Finding a match for a specified band gap among crystals of space group I-4m2

The goal was to identify which of 17 crystals of space group I-4m2 has a band gap of 1.749 eV to within 0.070 eV. For this purpose, the band gap was calculated with r2SCAN+D3(BJ) in VASP, one candidate after another. The table below lists the volume per atom of each candidate, as known from earlier calculations.

```
candidate,volume per atom (Å³)
AlIn2As2P,25.20
RbCa2AsSe,40.05
AlGa4As4P,21.97
AlGa2P3,20.07
AlSb2P3,24.76
InSb,26.98
Al3Ga2As5,22.52
AlGa4As4N,19.82
RbCd2AsSe,33.27
RbHg2AsSe,33.61
RbMg2AsSe,31.44
AlGa4SbAs4,23.63
AlIn2P3,23.50
In5As4P,27.52
Al4GaAs3P2,21.56
AlSb,22.75
Al4GaAs3N2,16.95
```

For crystals of space group I-4m2, a larger volume per atom has mostly been found alongside a smaller band gap in earlier results, which informed the order in which candidates were examined.

The search started with AlIn2As2P, whose band gap comes out as 1.209 eV. This is below the target, so we turned to a crystal with a smaller volume per atom, namely AlGa2P3 (20.07 Å³), which gives 1.882 eV. A straight line through the last two results puts the target at a volume per atom of about 21.08 Å³. Of the candidates left, Al4GaAs3P2 comes nearest, with 21.56 Å³. It gives 1.794 eV. The crystal thus meets the target of 1.749 eV within the tolerance and is the one the search was aimed at.